This search looks for a crystal with a work function of 4.55 eV, within 0.04 eV, among 12 films that contain aluminium. Each candidate is calculated separately with PBE as implemented in SIESTA 5.4.2. The candidates and their mean nearest-neighbour distance, known from earlier calculations, are as follows.

\begin{tabular}{lrrr}
\hline
candidate & crystal structure & film & mean nearest-neighbour distance (Å) \\
\hline
AlNi(110) & CsCl type & 18.2 Å & 2.49 \\
Al3Ru5Si2(110) & – & 11 Å, Si at the surface & 2.55 \\
ZnAl2(10-10) & CdI2 type & 9.7 Å & 2.71 \\
Ta2Al3Ru5(110) & – & 11 Å, Ta at the surface & 2.60 \\
TaAl(010) & Cmmm & 14.8 Å & 2.80 \\
Al4P2TeS2(11-20) & – & 8 Å, Te at the surface & 2.44 \\
AlFe(110) & CsCl type & 4.0 Å & 2.57 \\
AlCo(110) & CsCl type & 6.0 Å & 2.45 \\
MgAlTlCu(001) & – & 7 Å, Tl at the surface & 2.68 \\
MgZnAlCu(001) & – & 7 Å, Zn at the surface & 2.53 \\
AlAg(11-20) & R-3m & 8.9 Å & 2.77 \\
MgAl2Cu(001) & – & 7 Å, Al at the surface & 2.54 \\
\hline
\end{tabular}

Earlier results for films that contain aluminium show that those with a larger mean nearest-neighbour distance mostly have a smaller work function. This guides the choice of candidates.

For the first candidate, ZnAl2(10-10), the work function comes out as 3.92 eV. Since the value falls short of the target, the search moves to a smaller mean nearest-neighbour distance and takes AlFe(110) (2.57 Å). Its result is 4.17 eV. With the value too low, the next choice is AlNi(110), whose mean nearest-neighbour distance of 2.49 Å is smaller. The calculation gives 4.56 eV. The value is within the tolerance of the target, so this is the crystal that was looked for, and three runs were needed.